### Setting the band gap of Al2Ga3InN6 (Pm) by adjustment of the strain along [010] under uniaxial stress

Calculations with VASP, using LAK, are employed to determine the strain along [010] under uniaxial stress at which the band gap of Al2Ga3InN6 (Pm) equals 2.219 eV to within 0.004 eV. Structural relaxation had been carried out in advance with r2SCAN. Calculations are, however, available only at -1, 0, +1 and +2 %, so the answer must be drawn from these settings alone.

Starting at 0 %, one obtains 2.253 eV. As the value is above the target and the direction is not yet known, a second point is taken at −1 %, giving 2.217 eV.

As this is within the tolerance of the target, the search is complete, having required two runs in all. The runs, interpolated, suggest that 2.219 eV itself corresponds to approximately −0.94 %.